For LaAgO2 (R-3m), the pressure is sought at which the minimum direct gap comes to 3.308 eV (within 0.007 eV). Calculations with r2SCAN+D3(BJ) in VASP were used for this. The available settings are limited to 0, 2.5, 5 and 10 GPa.

At 0 GPa, a value of 3.434 eV is obtained.

A result that is too high at the edge of the range leaves only one direction open. Accordingly, 5 GPa was chosen next, giving 3.374 eV.

From a straight line through the two most recent results, the target should be met near 10.5 GPa. The run was made at 10 GPa, the nearest possible setting, giving 3.304 eV.

With this, the tolerance is satisfied and the search was stopped.